**Which pressure gives KLaZr2O6 (Pmm2) the wanted band gap**

The band gap of KLaZr2O6 (Pmm2) depends on the pressure. Which pressure gives 3.137 eV, within 0.005 eV? PBE calculations in CP2K 2026.2 are used to find out. Runs are available only at 0, 2, 4, 6 and 8 GPa.

The search starts at 4 GPa. The result is 3.179 eV.
This is above the target. To find the direction, a second run is made at 8 GPa. It gives 3.138 eV.
That is close enough to 3.137 eV. Search done after two runs.